# A target volume per atom among crystals that contain chlorine

The question here is which of 13 crystals that contain chlorine has a volume per atom of 25.6 Å³, within 1.0 Å³. The volume per atom is calculated for one candidate at a time with PBE+D3 in CP2K 2026.2. Listed below is the mean atomic mass of each candidate, which is already known.

| candidate | mean atomic mass (u) |
|---|---|
| Cs4As3Cl3 (Cm) | 86 |
| CsRbBrCl (P4/mmm) | 83 |
| Bi4PClO4 (C2/m) | 97 |
| Cs2LiSbCl6 (P4/mmm) | 61 |
| AlClO (Pmmn) | 26 |
| CaMgCd2Cl8 (P2/m) | 48 |
| Na2CdCl4 (Pbam) | 43 |
| Li2ZnCl4 (spinel) | 32 |
| Cs2GeSnBr4Cl2 (Pmmm) | 85 |
| CsPbBrCl2 (P4/mmm) | 98 |
| LiH2ClO (Cmcm) | 12 |
| RbCl (rock salt) | 60 |
| CaCl2 (fluorite) | 37 |

The choice of the next candidate draws on earlier results for crystals that contain chlorine: there, a higher mean atomic mass mostly accompanies a larger volume per atom. For Li2ZnCl4, the first candidate, the volume per atom comes out as 19.5 Å³. Since the value is too low, a crystal with a higher mean atomic mass is chosen next. This is CaMgCd2Cl8, with 48 u, and it gives 25.2 Å³. Since the result is close enough to the target of 25.6 Å³, this is the crystal sought, found after two runs.